We look for a crystal among 8 crystals of space group I4/mmm whose density is 6.3 g/cm³, to within 0.3 g/cm³. Each candidate is calculated separately with PBEsol, using Quantum ESPRESSO. We already know the mean atomic mass of all candidates, as listed here.

| candidate | mean atomic mass (u) |
|---|---|
| Sr3Ga2S6 | 54.06 |
| Ba2Zr2Ni3O8 | 50.75 |
| CaFe2As2 | 60.32 |
| Al3Ag | 47.20 |
| W | 183.84 |
| Hf4NbN5 | 87.69 |
| Fe | 55.84 |
| Pd | 106.42 |

Earlier results for crystals of space group I4/mmm show that those with a higher mean atomic mass mostly have a higher density. This guides the choice of the next candidate.

For Hf4NbN5, the first candidate, the density is 13.0 g/cm³.

The value exceeds the target. A candidate with a lower mean atomic mass is Al3Ag (47.20 u), and its result is 4.8 g/cm³.

From a linear estimate through the two most recent results, the target should lie at a mean atomic mass of about 54.61 u. The next candidate is Sr3Ga2S6, with 54.06 u, and it gives 3.9 g/cm³.

Contrary to the rule of thumb, Sr3Ga2S6 took us further from the target. The mean atomic mass evidently does not decide everything, and the search goes on. We are below the target and go to a higher mean atomic mass: the calculation for CaFe2As2, with a mean atomic mass of 60.32 u, yields 6.3 g/cm³.

This crystal is therefore the one we were looking for, and the search ends after four runs.